Among 9 crystals that contain magnesium, a crystal is sought whose elastic constant C33 equals 77.99 GPa to within 10.00 GPa. Candidates are calculated one after the other with SevenNet-l3i5 in SevenNet 0.13.0.

Values of the mean nearest-neighbour distance, known from earlier calculations, are tabulated below for all candidates.

```
candidate,mean nearest-neighbour distance (Å)
Mg2Al5 (I4/mmm),2.8813
Mg2Zn2SeS3 (P3m1),2.4089
MgZn3GeO6 (R3m),1.9822
Mg3ScGaO6 (R3m),1.9909
Mg3ZnSi4N8 (R-3m),1.9934
Mg5ZnSe6 (R3),2.5506
Mg14AgSb (P-6m2),3.1070
Mg2HfTiO6 (P4/mmm),2.1155
Mg4SiGe (P4/mmm),2.7593
```

Earlier results for crystals that contain magnesium show that those with a larger mean nearest-neighbour distance mostly have a lower elastic constant C33. This guides the choice of candidates. For Mg3ScGaO6, the first candidate, the calculated elastic constant C33 is 218.46 GPa. With the value too high, Mg2Zn2SeS3 is chosen next for its larger mean nearest-neighbour distance of 2.4089 Å. Its result is 100.49 GPa. A straight line through the last two results puts the target at a mean nearest-neighbour distance of about 2.4886 Å. Of the remaining candidates, Mg5ZnSe6 comes nearest (2.5506 Å), and it gives 75.22 GPa. The result matches the target of 77.99 GPa, so this is the crystal that was looked for.